Selecting from films with (110) faces that contain chlorine by ionisation energy

The task is to find, among 8 films with (110) faces that contain chlorine, a crystal with an ionisation energy of 5.44 eV, within 0.07 eV. Each candidate is calculated in turn with r2SCAN in VASP.

The table below lists the mean nearest-neighbour distance for every candidate, taken from earlier calculations.

| candidate | crystal structure | film | mean nearest-neighbour distance (Å) |
|---|---|---|---|
| KCl(110) | rock salt | 6.6 Å | 3.0983 |
| Rb2ICl(110) | P4/mmm | 14.6 Å | 3.4830 |
| TlCl(110) | rock salt | 11.2 Å | 3.1016 |
| CsTlICl(110) | P4mm | 13.7 Å | 3.1642 |
| LiCl(110) | rock salt | 3.6 Å | 2.2929 |
| Cs2NaInCl6(110) | Fm-3m | 7.4 Å | 2.7419 |
| CaBrCl(110) | P2/m | 3.5 Å | 2.7239 |
| CsCl(110) | CsCl type | 8.4 Å | 3.5547 |

For films with (110) faces that contain chlorine, earlier results suggest a simple guide: a larger mean nearest-neighbour distance usually comes with a lower ionisation energy.

First up is CsTlICl(110). Its ionisation energy is 5.18 eV.

Since the result is below the target, we pick a crystal with a smaller mean nearest-neighbour distance, namely TlCl(110) (3.1016 Å). It gives 5.48 eV.

That is a hit: TlCl(110) gives 5.48 eV, close enough to 5.44 eV, found after two runs.